The question was at which strain along [11-20] under uniaxial stress the minimum optical phonon frequency of SiC (P-6m2) reached 61.47 cm⁻¹, within 0.50 cm⁻¹. We answered it with LDA calculations in CP2K. Runs were possible only at -3, -2, -1 and 0 %.

We started at 0 %. The result was 69.17 cm⁻¹. The first run had used the setting at one end of the range. Its result was too high. Only settings on one side were left. The next was −1 %. It gave 65.74 cm⁻¹. Fitting a straight line to the last two points gave about −2.2 %. At −2 %, the nearest available setting, the value was 61.40 cm⁻¹. That fell within the tolerance. No further run was needed.